This example searches 9 films with (11-20) faces for a surface energy of 2.3 J/m², within 0.1 J/m². Using Quantum ESPRESSO 7.5 with PBEsol, we calculate the candidates one by one.

We begin with what is already known. Earlier calculations provide the mean nearest-neighbour distance for every candidate, and these values are collected here.

```json
[
  {"candidate": "Nb2CN(11-20)", "crystal structure": "P-3m1", "film": "10.5 Å", "mean nearest-neighbour distance (Å)": 2.13},
  {"candidate": "ZrWN2(11-20)", "crystal structure": "P-6m2", "film": "7.3 Å", "mean nearest-neighbour distance (Å)": 2.08},
  {"candidate": "Y2ScInN4(11-20)", "crystal structure": "R3m", "film": "6.7 Å", "mean nearest-neighbour distance (Å)": 2.16},
  {"candidate": "GeSn4Te4Se(11-20)", "crystal structure": "R3m", "film": "6.5 Å", "mean nearest-neighbour distance (Å)": 2.78},
  {"candidate": "W2MoN3(11-20)", "crystal structure": "P-6m2", "film": "4.3 Å", "mean nearest-neighbour distance (Å)": 2.08},
  {"candidate": "SnPb4Te3S2(11-20)", "crystal structure": "R-3m", "film": "6.6 Å", "mean nearest-neighbour distance (Å)": 2.87},
  {"candidate": "MgSiN2(11-20)", "crystal structure": "R-3m", "film": "8.5 Å", "mean nearest-neighbour distance (Å)": 1.85},
  {"candidate": "V2SiC(11-20)", "crystal structure": "R-3m", "film": "8.6 Å", "mean nearest-neighbour distance (Å)": 2.11},
  {"candidate": "Cd3TeSe2(11-20)", "crystal structure": "P3m1", "film": "4.4 Å", "mean nearest-neighbour distance (Å)": 2.60}
]
```

In earlier results for films with (11-20) faces, the mean nearest-neighbour distance and the surface energy have mostly moved in opposite directions, so that a larger mean nearest-neighbour distance usually means a lower surface energy. We follow this pattern when choosing the next candidate.

The search starts with SnPb4Te3S2(11-20), which gives 0.5 J/m².

That is too low, so the next candidate should have a smaller mean nearest-neighbour distance: Y2ScInN4(11-20), at 2.16 Å. It gives 2.0 J/m².

As the value falls short of the target, a crystal with a smaller mean nearest-neighbour distance is chosen next. This is W2MoN3(11-20), at 2.08 Å, and the result is 2.3 J/m².

With this result the search ends: this crystal is the one that was looked for.